Sought: the thickness of a hydrogen-capped film with (110) faces at which SiGe (zinc blende) has an ionisation energy of 4.680 eV, within 0.030 eV. Calculations with PBE in CP2K. Runs are possible only at 3.9, 5.9, 7.9 and 9.8 Å.

Starting at 9.8 Å, the result is 4.589 eV. The first run used the extreme setting, and its value was too low, so only settings on one side remain. Next is 5.9 Å, giving 4.798 eV.

The runs at 5.9 Å and 9.8 Å bracket the target. Next, 7.9 Å between them, giving 4.660 eV. That matches 4.680 eV within tolerance, and the search stops here, after three runs.